For 11 crystals that contain silicon, the aim is to find one with a minimum direct gap of 2.80 eV (tolerance 0.10 eV). The minimum direct gap was obtained one candidate at a time, using r2SCAN in GPAW. Values of mean atomic mass are known in advance for all candidates and are shown below.

```
candidate      structure  mean atomic mass (u)
ZrSi3O8             P3m1                    25
HfPdSi      half-Heusler                   104
Si2SnC3           P6_3mc                    35
VCoSi       half-Heusler                    46
LiInSi      half-Heusler                    50
Si4Ge6SnPb            Pm                    73
Ge2SiN4            I-42d                    33
HfSi2PbO8             P3                    47
ZrHfSi2O8           Pmmm                    38
Mg4HfSiO8           C2/m                    31
Hf3Si3N8             P-6                    52
```

Since earlier results for crystals that contain silicon show that a smaller minimum direct gap is mostly found together with a higher mean atomic mass, the candidates were chosen accordingly.

A first calculation for Si4Ge6SnPb yields 0.44 eV. As the result is below the target, Ge2SiN4 was chosen next for its lower mean atomic mass (33 u). This gives 3.29 eV. Taking the last two results as a straight line, the target corresponds to a mean atomic mass of roughly 40 u. ZrHfSi2O8 (38 u) is the nearest remaining candidate, and 2.52 eV is obtained for it. From a straight line through the two most recent results, a mean atomic mass of about 36 u is expected to meet the target. Si2SnC3, with 35 u, is nearest among those left and yields 2.86 eV. The search therefore stops here, since this is the crystal that was sought.